Here the question is at what strain along [110] under uniaxial stress the volume per atom of BaTe (rock salt) comes to 40.65 Å³ within 0.02 Å³, and it is answered by LDA calculations run in SIESTA. Runs are restricted to -1.5, -0.75, 0, +0.75 and +1.5 %.

The search begins at 0 %, where the result is 40.55 Å³. The value obtained so far is too low. Since stretching a crystal usually gives it more volume, the next run uses +0.75 %, which gives 40.66 Å³.

The result meets the target of 40.65 Å³ within the tolerance, which ends the search. To obtain 40.65 Å³ exactly, interpolation between the runs suggests a setting of about +0.682 %.